Finding the share of Si replaced by Sn that gives SiSe2 (Ibam) a chosen lattice parameter c

We look for the share of Si replaced by Sn at which the lattice parameter c of SiSe2 (Ibam) reaches 5.859 Å, within 0.010 Å, using HSE06+D3 in VASP. Any run has to use one of 0, 6.25, 10 and 25 %.

At 6.25 %, the first result is 5.907 Å. This lies above the target. A second run at 0 % sets the direction and gives 5.852 Å. Since this falls within the tolerance, no further run is needed. Between the runs, an interpolation puts exactly 5.859 Å at about 0.80 %.